**Setting the formation energy of Hf3Co2Si3 (Cmcm) by share of Co replaced by Ni**

Task: find the share of Co replaced by Ni at which the formation energy of Hf3Co2Si3 (Cmcm) reaches -0.9456 eV/atom, within 0.0020 eV/atom. Calculations use PBEsol in the unnamed code. Runs are possible at 0, 25, 50, 75 and 100 % only.

At 75 %, the first calculation gives -0.9347 eV/atom. The value is above target. To find the direction, we run at 25 %. Result: -0.9194 eV/atom.

The result moved away from the target. Next run is on the opposite side: 100 %. It gives -0.9443 eV/atom. The target was -0.9456 eV/atom. This result is within the tolerance, so the search stops.